Crystals that contain zinc with a specified effective electron mass

Among 11 crystals that contain zinc, a crystal is sought whose effective electron mass is 0.46 mₑ ± 0.01 mₑ. Candidates are calculated one by one with r2SCAN in GPAW 26.7.0. For each candidate, the band gap is available from earlier calculations. The values are these:

<table>
<tr><th>candidate</th><th>band gap (eV)</th></tr>
<tr><td>Zn2Cd9HgS12 (Cm)</td><td>1.5</td></tr>
<tr><td>RbZn2BBr2O3 (R32)</td><td>4.3</td></tr>
<tr><td>ZnHgS2 (P6_3mc)</td><td>0.8</td></tr>
<tr><td>Na6ZnSe3S (P6_3mc)</td><td>2.5</td></tr>
<tr><td>Ba2ZnB2O6 (R-3m)</td><td>4.4</td></tr>
<tr><td>CaZn6CdS8 (P-42m)</td><td>2.5</td></tr>
<tr><td>Ca3ZnO4 (Pm-3m)</td><td>1.7</td></tr>
<tr><td>Zn2CdTe3 (C222_1)</td><td>1.5</td></tr>
<tr><td>ZnCd3TeSe2S (Cm)</td><td>1.0</td></tr>
<tr><td>Mg3Zn2CdTe6 (Pm)</td><td>1.8</td></tr>
<tr><td>Zn5Cd3S8 (P3m1)</td><td>1.7</td></tr>
</table>

Among crystals that contain zinc, a larger band gap has in earlier results mostly gone with a larger effective electron mass. The choice of candidates follows this rule.

Run 1: Zn5Cd3S8, 0.21 mₑ. Since the value lies below the target, RbZn2BBr2O3 is chosen for its larger band gap of 4.3 eV. It yields 0.44 mₑ. The result falls short of the target. The next candidate has a larger band gap: Ba2ZnB2O6 (4.4 eV), giving 0.46 mₑ. This crystal is the one sought, and the search ends after three runs.